Which of 9 crystals of space group R-3c that contain oxygen has a bulk modulus of 115.81 GPa, within 6.00 GPa? We calculate the bulk modulus of one candidate at a time with r2SCAN in VASP.

Earlier work has calculated the volume per atom for all candidates. The table lists them.

```
candidate	volume per atom (Å³)
La2O3	17.566
CdSiO3	9.223
WO3	13.140
SeO3	9.546
LaAlO3	10.880
Ga2O3	9.716
Al2O3	8.479
TeO3	11.482
SO3	7.690
```

Among crystals of space group R-3c that contain oxygen, a larger volume per atom mostly goes with a lower bulk modulus, according to earlier results. The search uses this to pick its next candidate.

Al2O3 goes first, with a bulk modulus of 259.72 GPa.

Too high. We turn to WO3, whose volume per atom is larger at 13.140 Å³, and obtain 52.14 GPa.

On a straight line, the target sits at a volume per atom around 11.710 Å³. We pick TeO3, whose volume per atom of 11.482 Å³ comes closest, and obtain 113.69 GPa.

With that, the search finds its crystal and ends.